The aim of this part is to find the pressure at which the band gap of RuO4 (P-43n) reaches 2.213 eV, to within 0.006 eV, using LDA calculations in GPAW 26.7.0. For the structures, I used geometries that had been relaxed earlier with r2SCAN+D3(BJ). Only the settings 0, 0.5, 1 and 2 GPa were available for the runs.

The first run, at 1 GPa, gives 2.265 eV.

This value is higher than the target, and to find out which way to go a second run was made at 2 GPa, which gives 2.214 eV. As this falls within the allowed deviation from 2.213 eV, the search stopped here, having taken two runs in total.